**Matching a required electron affinity within films with (010) faces**

The aim is to find which of 10 films with (010) faces has an electron affinity of 0.9 eV, to within 0.1 eV. The electron affinity is calculated for one candidate at a time with PBE+D3 in SIESTA 5.4.2. The geometries come from an earlier relaxation with PBE. For reference, the table below lists the band gap of every candidate from previous calculations.

| candidate | crystal structure | film | band gap (eV) |
|---|---|---|---|
| Zn2Cd3TeSe4(010) | Cm | 4.3 Å | 2.3 |
| Au2S3(010) | Fdd2 | 7.2 Å | 0.4 |
| Ca2PbO4(010) | Pbam | 5.0 Å | 1.7 |
| Mg4CdO5(010) | Immm | 4.4 Å | 2.2 |
| AlGaInAs3(010) | Cm | 6.2 Å | 0.5 |
| Cs2BrCl(010) | C2/m | 12.8 Å | 4.0 |
| Cd3TeSeS(010) | Imm2 | 8.8 Å | 1.3 |
| ZnCdHgS3(010) | Cm | 8.1 Å | 1.7 |
| AlInO3(010) | Cc | 9.2 Å | 2.0 |
| GaAlP2(010) | Pmc2_1 | 13.4 Å | 1.4 |

Among films with (010) faces, a larger band gap has mostly gone with a smaller electron affinity in earlier results. The search uses this to pick the next candidate.

The search starts with Zn2Cd3TeSe4(010), which gives 3.3 eV. The value is above the target. The next candidate has a larger band gap: Cs2BrCl(010), at 4.0 eV, which gives 0.9 eV. This is the crystal that matches 0.9 eV, so the search finishes here.